**Screening of crystals that contain silicon for a chosen value of the mean nearest-neighbour distance**

I ask which of 13 crystals that contain silicon has a mean nearest-neighbour distance of 2.34 Å, within 0.04 Å, and calculate the mean nearest-neighbour distance one candidate at a time with r2SCAN in GPAW. The mean atomic mass is already known for every candidate and is listed below.

```
candidate	mean atomic mass (u)
Si2GeSn5 (Cm)	90
NbAlSi2O8 (I-4m2)	25
WMo2Si5Ge (Cm)	65
W3Si5Ge (Fmm2)	85
ZrNiRuSi2 (I-4m2)	61
TaSi (Cmmm)	105
ZrSiGe (F222)	64
HfSiC2 (P-4m2)	58
SiGe3 (P3m1)	61
SiPb (I-4m2)	118
Ni3PdSi3Ge (Pm)	55
VPtSi (half-Heusler)	91
Si2GeSnO8 (Imm2)	31
```

Among crystals that contain silicon, a higher mean atomic mass has mostly gone with a larger mean nearest-neighbour distance in earlier results, and I rely on this to choose among the candidates.

The first candidate is Si2GeSnO8, for which I obtain 1.81 Å. Since the value is too low, the next candidate should have a higher mean atomic mass. I take WMo2Si5Ge (65 u), which yields 2.59 Å. A straight line through the last two results puts the target at a mean atomic mass of about 54 u. Of the remaining candidates, Ni3PdSi3Ge (55 u) comes closest and gives 2.31 Å. The value agrees with 2.34 Å within the tolerance, so this crystal is the answer to the search.